# Searching crystals of space group P3m1 for one with a wanted density

I looked for a crystal with a density of 3.96 g/cm³, within 0.10 g/cm³, among 11 crystals of space group P3m1, working through them one at a time with PBE in the unnamed code. Below is a table of the candidates with their mean atomic mass, known in advance.

```
candidate    mean atomic mass (u)
Al3Si2N3                     22.4
Bi3Te2S                     152.4
Zn9BeCd2S12                  50.3
SiGe5C6                      38.6
Zn3S5                        44.6
YAl2N3                       30.8
Si4BN3                       20.6
MgZn5O6                      37.3
Zn4O                         55.5
Al6O                         25.4
Zn3O                         53.0
```

Among crystals of space group P3m1, a higher mean atomic mass has mostly gone with a higher density in earlier results, which helped decide which candidate to try.

The search began with Bi3Te2S, at 6.14 g/cm³.

This was too high, which called for a lower mean atomic mass. I chose Zn4O at 55.5 u, and the result was 6.37 g/cm³.

The result for Zn4O moved away from the target, against the rule of thumb, so the mean atomic mass is clearly not all that counts. I carried on with the search from there. Since the result was above the target, I moved to Si4BN3, with a lower mean atomic mass of 20.6 u, and got 2.54 g/cm³.

From a straight line through the last two results I estimated a mean atomic mass of about 33.5 u, and YAl2N3, at 30.8 u, was the closest one still untried. Its result was 3.92 g/cm³.

This is therefore the crystal the search was meant to find, reached after four runs.